In this protocol the pressure is varied until the density of Zn2GeSnO6 (R3), calculated with PBE in VASP, matches 6.471 g/cm³ within 0.030 g/cm³. Only the settings 0, 4, 8, 12 and 16 GPa are admissible in the runs, which means that the search proceeds over these values alone.

A first calculation at 0 GPa gives a value of 6.235 g/cm³. As the current result is too low and pressure raises the density, the search continues on the side this indicates, with 8 GPa. That run gives 6.551 g/cm³. With the target between the outcomes at 0 GPa and 8 GPa, the search moves to 4 GPa, a setting between the two, where the result is 6.402 g/cm³. No available setting meets the tolerance. The target of 6.471 g/cm³ lies between the results for the neighbouring settings 4 GPa and 8 GPa, but neither comes close enough. The closer of the two is 4 GPa, with 6.402 g/cm³, and a straight line between the two results reaches the target at about 5.9 GPa.